### Reaching a chosen strain normal to the plane in Ba2TiNbO6 (P4/mmm) by adjusting the biaxial strain in the (001) plane

We determine the biaxial strain in the (001) plane at which the strain normal to the plane of Ba2TiNbO6 (P4/mmm) reaches -0.669 % within 0.100 %, using optB88-vdW calculations in VASP 6.6.1. Within this study, simulations are restricted to -2, -1, +1 and +2 %.

Initially, at +2 %, the value is -1.197 %. The value so far is too low. Since a crystal that is stretched in a plane usually gets thinner across it, the next run uses +1 % and gives -0.621 %. This lies within the tolerance of the target, so the search ends after two runs.